# Finding the right band gap among crystals with the zinc-blende structure

Among 13 crystals with the zinc-blende structure, one was sought with a band gap of 1.041 eV, within 0.090 eV. The LDA calculations, run in Elk, took one candidate at a time. All crystal structures had been relaxed beforehand using r2SCAN.

For each candidate, the mean atomic mass was known beforehand:

| candidate | mean atomic mass (u) |
|---|---|
| CuBr | 72 |
| MgTe | 76 |
| LiBr | 43 |
| ZnTe | 96 |
| HgSe | 140 |
| NiSb | 90 |
| CdS | 72 |
| CdSe | 96 |
| ZnSe | 72 |
| GaSe | 74 |
| AlAs | 51 |
| HfN | 96 |
| HfC | 95 |

Among crystals with the zinc-blende structure, a higher mean atomic mass had mostly gone together with a smaller band gap in earlier results. The search made use of this.

The search began with LiBr, which gave 4.644 eV.

With the result too high, the next pick was ZnTe, whose mean atomic mass was higher at 96 u. It gave 0.988 eV.

The match was close enough to 1.041 eV, and the search among the crystals ended with this one.